Ir (fcc): the share of Ir replaced by Cu required for a prescribed volume per atom

To determine at which share of Ir replaced by Cu the volume per atom of Ir (fcc) comes to 11.776 Å³ (within 0.100 Å³), we performed a series of PET-OMat-S calculations with UPET 0.3.1. Runs can be carried out only at 0, 25, 50, 75 and 100 %, with no intermediate settings.

At 75 %, the initial run returns 12.576 Å³. Being too high, this value called for a second run to establish the direction, and at 25 % we find 14.110 Å³. The direction proved wrong, so we continued at 100 %, on the opposite side, where the result is 11.782 Å³. With 11.782 Å³ at 100 %, the target of 11.776 Å³ is reached after three runs.

The table below lists all of the runs described above, in the order in which they were carried out.

```
share replaced (%)  volume per atom (Å³)
75                                12.576
25                                14.110
100                               11.782
```